### Biaxial strain in the (0001) plane needed for a given volume per atom in Na3ICl2 (P-3m1)

At what biaxial strain in the (0001) plane does the volume per atom of Na3ICl2 (P-3m1) come to 26.12 Å³, within a tolerance of 0.03 Å³? Calculations with PET-MAD-S 1.6 in UPET are used to find out. Calculations for this entry are available only at 0, +0.8, +1.6 and +2.4 %.

The opening run is made at +1.6 % and comes out at 25.93 Å³. Given that stretching a crystal usually gives it more volume, a result that is too low calls for a move toward +2.4 %. The run there gives 26.11 Å³. This result lies within the tolerance, and the search ends.